Using r2SCAN+D4 in VASP 6.6.1, we calculate the mean nearest-neighbour distance of 14 crystals of two elements one at a time until one reaches 2.08 Å, within 0.04 Å. We start from the mean atomic mass of the candidates, which is known and listed here.

\begin{tabular}{lrr}
\hline
candidate & structure & mean atomic mass (u) \\
\hline
TeO3 & R-3c & 43.9 \\
HgTe & zinc blende & 164.1 \\
CdO & zinc blende & 64.2 \\
AlN & zinc blende & 20.5 \\
SiS2 & P3\_221 & 30.7 \\
TeCl2 & rutile & 66.2 \\
SiSe2 & P3\_221 & 62.0 \\
MgAu & CsCl type & 110.6 \\
ZnTe & R-3m & 96.5 \\
MgCl2 & P-4m2 & 31.7 \\
KCl & rock salt & 37.3 \\
Al3Cu & P4/mmm & 36.1 \\
SiC & WC type & 20.0 \\
LuS & rock salt & 103.5 \\
\hline
\end{tabular}

For crystals of two elements, earlier results indicate that the mean nearest-neighbour distance is mostly larger where the mean atomic mass is higher. This relation helps in choosing which candidate to try. Starting with KCl, we obtain a mean nearest-neighbour distance of 3.13 Å. This is too high, so a crystal with a lower mean atomic mass is chosen next: SiC, with a mean atomic mass of 20.0 u. It gives 2.08 Å. This crystal is therefore the one being looked for, and the search stops.